To find which of 13 crystals that contain cadmium reaches a minimum direct gap of 0.77 eV within 0.09 eV, the minimum direct gap is calculated for one candidate after another with r2SCAN in GPAW 26.7.0. Each candidate's mean atomic mass is available in advance, as listed here.

```
candidate   structure  mean atomic mass (u)
Zn5Cd3S8         P3m1                    58
CdGeTeS           R3m                    86
NaAlCd2Te4      I-42m                    98
Zn2CdS3          P3m1                    57
Li2CdSiS4         I-4                    35
CdGeN2          I-42d                    53
In2CdS4        spinel                    67
ZnCdHgTe3          Cm                   127
Cd2SeS         P6_3mc                    84
Al3GaCd2S8         C2                    45
CdFe2O4      I4_1/amd                    41
CdPbSeS          Pmm2                   108
Ba2CdS3          Pnma                    81
```

The choice follows a trend seen in earlier results for crystals that contain cadmium: where the mean atomic mass is higher, the minimum direct gap is mostly smaller.

1. The search starts with Li2CdSiS4, which gives 3.88 eV.
2. The result exceeds the target. Next is a crystal with a higher mean atomic mass, ZnCdHgTe3 (127 u), which gives 0.73 eV.

The target value 0.77 eV is met by this crystal, and the search stops.